Which of 12 crystals of four elements has a transverse speed of sound of 2.2 km/s within 0.1 km/s? To answer this, candidates were calculated one after another using MACE-MPA-0 as implemented in MACE.

Known values of mean atomic mass for the candidates are collected in the table below.

```
candidate    structure  mean atomic mass (u)
SrNb2PbO6       P4/mmm                    58
AlGaIn4As6          Cm                    84
K2LaLuS4          C2/m                    65
ZrVSiN             R3m                    46
BeCd5Se3S3        P3m1                    75
AlInCd2O5     P6_3/mmc                    50
La3Ge2N3O4        Immm                    56
Co4Ni8PdPt        P2/m                    72
ZrHf2NbO8          R3m                    56
Al3Ga2Sb4As       Imm2                    78
Fe2CoNi4Pd      P4/mmm                    64
ScAlGa2N4         P2/m                    33
```

The choice of the next candidate draws on earlier results for crystals of four elements, in which a higher mean atomic mass was mostly accompanied by a lower transverse speed of sound.

1. The calculation for ScAlGa2N4, the first candidate, gives 4.2 km/s.
2. Since the result is too high, a candidate with a higher mean atomic mass was selected, namely Al3Ga2Sb4As (78 u), which gives 2.4 km/s.
3. A linear estimate from the two most recent results places the target near a mean atomic mass of 83 u. The nearest remaining candidate is AlGaIn4As6, with 84 u, which yields 2.2 km/s.

This crystal meets the requirement, and no further candidates were examined.